Finding the biaxial strain in the (001) plane that sets the in-plane stress of GaIn4AsP4 (Cm)

Which biaxial strain in the (001) plane brings the in-plane stress of GaIn4AsP4 (Cm) to -2.0 GPa within 0.2 GPa? Runs with SevenNet-l3i5 in SevenNet 0.13.0 answer this. The search is limited to -2, -1, +1 and +2 %. Runs at other settings are not possible.

Starting at +2 % yields 2.0 GPa.

So far the result is too high. We know that more stretching needs more tensile stress. This points to +1 %, which gives 1.1 GPa.

A linear estimate from the last two runs points to about -2.4 %. We run the nearest setting, -2 %, and get -2.1 GPa.

This lies within the tolerance of the target. The search took three runs.